### Locating the biaxial strain in the (0001) plane at which GaInS2 (P-6m2) reaches the wanted minimum direct gap

Task for GaInS2 (P-6m2): tune the biaxial strain in the (0001) plane until the minimum direct gap hits 0.86 eV, within 0.03 eV. All runs use PBE+D3(BJ) in GPAW. The only settings we can calculate are -1, 0, +1 and +2 %.

The run at 0 % gives 1.04 eV.
Too high so far, and the direction is unclear from a single run. We add a run at +2 %: 0.66 eV.
The linear estimate from the last two runs points to +0.9 %. We run at +1 %, the closest setting we have, and get 0.85 eV.
The value is close enough to 0.86 eV, so the search closes after three runs.

Here are the runs from this entry, in the order they ran.

<table>
<tr><th>strain (%)</th><th>minimum direct gap (eV)</th></tr>
<tr><td>0</td><td>1.04</td></tr>
<tr><td>2</td><td>0.66</td></tr>
<tr><td>1</td><td>0.85</td></tr>
</table>